### Matching a set bulk modulus within a group of crystals of space group P-42m

We search 12 crystals of space group P-42m for a bulk modulus of 18 GPa, within 2 GPa. Each candidate needs its own calculation. These use PBEsol in GPAW.

We start from known values. The table shows the formation energy of each candidate, taken from earlier calculations.

```
candidate	formation energy (eV/atom)
Hg4TeSe2S	-0.200
ZnCdHg2Te4	-0.272
Li2VCuS4	-0.936
Cd4TeSe2S	-0.519
LiVCu2S4	-0.785
Ga5CuS8	-0.665
Zn4TeSeS2	-0.640
ZnIn2Se4	-0.564
Cd4Te2SeS	-0.466
ZnIn2S4	-0.655
Zn4Te2SeS	-0.533
Li2HgI4	-1.009
```

Earlier results for crystals of space group P-42m show a trend. Those with a higher formation energy mostly have a higher bulk modulus. We use this to choose the next candidate. We begin with Hg4TeSe2S, which gives 50 GPa. We are above the target. Next is Ga5CuS8, with a lower formation energy of -0.665 eV/atom. Its result is 49 GPa. This is too high. So we pick a crystal with a lower formation energy: Li2VCuS4, with -0.936 eV/atom. It gives 18 GPa. This is the crystal we were looking for. The search stops here.